Which of 14 films that contain nitrogen has a band gap of 2.58 eV, within 0.09 eV? I calculate the band gap with r2SCAN in VASP, one candidate at a time.

Earlier calculations give the mean nearest-neighbour distance of each candidate, listed in the table below.

| candidate | crystal structure | film | mean nearest-neighbour distance (Å) |
|---|---|---|---|
| Nb6C5N(10-10) | P-31m | 4.6 Å | 2.06 |
| ZrTiCN(110) | P4/mmm | 11.2 Å | 2.16 |
| Al2GaN3(11-20) | P-3m1 | 8.7 Å | 1.95 |
| YN(110) | rock salt | 6.9 Å | 2.23 |
| InAlN2(010) | Cm | 6.6 Å | 1.90 |
| Sc2AlN3(001) | C2/m | 17.7 Å | 2.08 |
| Ge2N2O(110) | Cmc2_1 | 14.8 Å | 1.78 |
| TaNb2CN2(110) | I4mm | 4.4 Å | 2.14 |
| TaN(11-20) | WC type | 13.2 Å | 2.18 |
| Zr2HfN3(010) | Immm | 6.8 Å | 2.21 |
| Nb3CN2(010) | Amm2 | 13.7 Å | 2.06 |
| Ga2AsN(11-20) | R3m | 7.2 Å | 2.04 |
| TaNO(001) | P2_1/c | 10.3 Å | 1.97 |
| AlGaPN(11-20) | P3m1 | 5.2 Å | 1.98 |

For films that contain nitrogen, earlier results suggest that the band gap is mostly smaller where the mean nearest-neighbour distance is larger. I let this guide the search. I begin the search with Nb3CN2(010) and obtain a band gap of 0.00 eV. The result lies below the target. Next I take Ge2N2O(110), with a smaller mean nearest-neighbour distance of 1.78 Å, and obtain 2.59 eV. That matches the target of 2.58 eV, and I stop after two runs.